For MgTe (wurtzite), I need the share of Te replaced by S that brings the mean nearest-neighbour distance to 2.7026 Å, within 0.0300 Å. The runs use HSE06 in the unnamed code. The available settings are 0, 25, 50, 75 and 100 %, and nothing in between.

First run, at 75 %: 2.4940 Å.

The result is too low. With only one point I do not know which way to move, so I run 100 %: 2.4503 Å.

Further from the target than before. I switch sides and run 25 %, which gives 2.6292 Å.

Still short of the target. I move further, to 0 %: 2.7978 Å.

The results for 0 % and 25 % lie on either side of 2.7026 Å, and these two settings are neighbours. Both are outside the tolerance, so the search stops here. 25 % comes closest, with 2.6292 Å. A linear estimate gives 14 % for the target.